Screening crystals of space group I4/m that contain oxygen by band gap

Which of 8 crystals of space group I4/m that contain oxygen has a band gap of 2.577 eV, within 0.090 eV? To answer this, r2SCAN calculations in the unnamed plane-wave code were run for one candidate at a time.

The formation energy of each candidate was known from earlier calculations and is listed below.

```
candidate	formation energy (eV/atom)
Sr2ZrPbO6	-2.7477
Ba4SrO5	-2.7898
Sr2TiPbO6	-2.6581
Sr2CdWO6	-2.6185
Ca2ZrHfO6	-3.5576
Sr2RuSnO6	-2.2220
Ca2TiPtO6	-2.5676
Sr2HfPbO6	-2.7723
```

Earlier data on crystals of space group I4/m that contain oxygen linked a higher formation energy with a smaller band gap in most cases. This relation, limited to crystals of space group I4/m that contain oxygen, directed the search.

The first calculation, for Ca2TiPtO6, returned 1.317 eV. Since the value fell short of the target, Ba4SrO5 was chosen for its lower formation energy of -2.7898 eV/atom. Its result was 2.531 eV. With this result inside the tolerance, the crystal was identified and no further candidates were examined. The search used two runs.